**Selecting a crystal with a target elastic constant C11 from crystals of space group R3m**

Which of 11 crystals of space group R3m reaches an elastic constant C11 of 256.0 GPa, within 4.0 GPa? To answer this, the elastic constant C11 is calculated with EAM in LAMMPS, one candidate after another.

Earlier calculations have already provided the volume per atom for every candidate, and these values are collected below.

| candidate | volume per atom (Å³) |
|---|---|
| AlCu2Ag | 14.61 |
| Cu2AgPt | 13.85 |
| CoCuAg2 | 14.57 |
| Co2CuAg | 13.09 |
| Co3Cu2Pt3 | 12.81 |
| Al2CuAg2 | 15.96 |
| Fe2CoPd | 12.52 |
| Fe2Co2Pd | 12.27 |
| Fe4CoNi3 | 11.27 |
| AlCoPt2 | 14.25 |
| CoNi2Cu2 | 11.31 |

The choice of candidates is guided by earlier results for crystals of space group R3m, in which the elastic constant C11 is mostly lower where the volume per atom is larger. For the first candidate, AlCu2Ag, the result is 166.6 GPa. Since this is too low, a crystal with a smaller volume per atom is taken next: Fe4CoNi3, with a volume per atom of 11.27 Å³, which gives 258.8 GPa. It follows that this is the crystal being looked for, found after two runs.